**Search for a target density among crystals of space group Cmmm**

The aim is a crystal among 12 crystals of space group Cmmm whose density is 11.213 g/cm³, within 0.200 g/cm³. The density is obtained with SevenNet-l3i5 in SevenNet 0.13.0 for one candidate after another.

Known values of the mean atomic mass for all candidates are given below.

```
candidate    mean atomic mass (u)
LiGaO2                       27.2
Hf2Ti2CN                     79.8
Fe6Ni3Ir2Ru                  83.1
LaGdCuO4                     60.5
Fe6Ni3IrRu2                  75.5
YAl3N4                       28.2
ZrTeO4                       47.1
MnFe3                        55.6
TaIrO4                       72.9
Nb2Se5                       83.0
LuTaO4                       70.0
VGeO4                        31.3
```

The choice among crystals of space group Cmmm is guided by earlier results. Within crystals of space group Cmmm, a higher mean atomic mass mostly comes with a higher density.

LiGaO2 comes first and gives a density of 3.882 g/cm³. Too low, so the search moves to a higher mean atomic mass. Nb2Se5, with 83.0 u, gives 4.539 g/cm³. With the value too low, the next candidate is Fe6Ni3Ir2Ru, with a higher mean atomic mass (83.1 u). It yields 11.180 g/cm³. The crystal matches the target of 11.213 g/cm³. The search ends after three runs.